**Ba3SrNb2O9 (P6_3/mmc): strain along [1-100] under uniaxial stress needed for a given volume per atom**

Target: a volume per atom of 17.22 Å³ (within 0.01 Å³) for Ba3SrNb2O9 (P6_3/mmc). The strain along [1-100] under uniaxial stress is varied and each setting is calculated with PET-OMat-S in UPET 0.3.1. The entries for this crystal cover -1.5, -0.75, 0, +0.75 and +1.5 % and no other settings.

First run: 0 %, giving 17.28 Å³.

The value so far is too high. Since stretching a crystal usually gives it more volume, the next run uses -0.75 %, which gives 17.22 Å³. With this run the target of 17.22 Å³ is reached within the tolerance, after two runs in all.